# Going through crystals that contain aluminium for one with the wanted minimum direct gap

Which of these 14 crystals that contain aluminium has a minimum direct gap of 5.7 eV, give or take 0.2 eV? We work through them one by one with MS2 runs in GPAW. All geometries had been relaxed with PBEsol before this step.

We already have the mean atomic mass for all candidates, listed here:

| candidate | structure | mean atomic mass (u) |
|---|---|---|
| AlIn2P3 | I-4m2 | 58.26 |
| Al2Cu2SeS3 | C2 | 44.53 |
| LiAlF4 | Cmmm | 18.32 |
| AlGa2InP4 | P3m1 | 50.64 |
| GaAlSb2 | P3m1 | 85.06 |
| LaLuAl2O6 | R32 | 46.38 |
| AlSbN2 | Cm | 44.19 |
| GaAlN2 | P3m1 | 31.18 |
| Al3Ga2InN6 | P3m1 | 34.94 |
| LuMgAlO4 | I4mm | 41.46 |
| AlP | zinc blende | 28.98 |
| KNa2AlF6 | Fm-3m | 22.60 |
| Al8As7P | Pmm2 | 48.21 |
| Al6TeO12 | R-3 | 25.34 |

Earlier work on crystals that contain aluminium suggests a rule of thumb: where the mean atomic mass is higher, the minimum direct gap is mostly smaller. We follow it here.

Run 1 is GaAlSb2, and the minimum direct gap comes out as 0.5 eV.

That falls short. Trying a lower mean atomic mass with AlSbN2 (44.19 u) gives 1.5 eV.

Too low, so we chose LiAlF4, with a lower mean atomic mass of 18.32 u. It gives 8.1 eV.

A straight line through the last two results puts the target at a mean atomic mass of about 27.73 u. Of those left, AlP (28.98 u) is closest, and it gives 4.1 eV.

From a straight line through the last two results, we'd want a mean atomic mass near 24.72 u. Al6TeO12 comes nearest (25.34 u) and gives 3.9 eV.

The result for Al6TeO12 goes against the guide, so there is more at play than mean atomic mass. We keep going. With the result too low, a candidate with a lower mean atomic mass is selected, namely KNa2AlF6 at 22.60 u. It yields 5.7 eV.

KNa2AlF6 meets the target with 5.7 eV, after six runs.